# Screening crystals of four elements by band gap

Which of 10 crystals of four elements has a band gap of 2.603 eV, within 0.040 eV? We calculate the band gap candidate by candidate with PBE+D3 in SIESTA 5.4.2.

We take the formation energy of each candidate from earlier calculations and collect it in the table below.

```
candidate    structure  formation energy (eV/atom)
Zn2SiSnN4           Pc                      -0.502
AlBAsN           P-6m2                      -0.230
Mg2CdHg2S5       I-4m2                      -0.906
Sr2H3NO6         P-62m                      -1.718
CuAuIBr           P3m1                      -0.206
Cd5HgSe4S2        P3m1                      -0.597
Al8Te3Se3S2         Pm                      -0.621
AlGaAg2Te4         I-4                      -0.262
K4ZnAsP            R3m                      -0.470
Ga4TeSeS2         P3m1                      -0.587
```

Among crystals of four elements, a higher formation energy has mostly gone together with a smaller band gap in earlier results, and the search makes use of this. The search opens with CuAuIBr. Its band gap is 0.000 eV. To raise the result, we pick Sr2H3NO6, whose formation energy is lower at -1.718 eV/atom. The calculation gives 2.613 eV. For Sr2H3NO6 the value is 2.613 eV, close enough to 2.603 eV. The search takes two runs.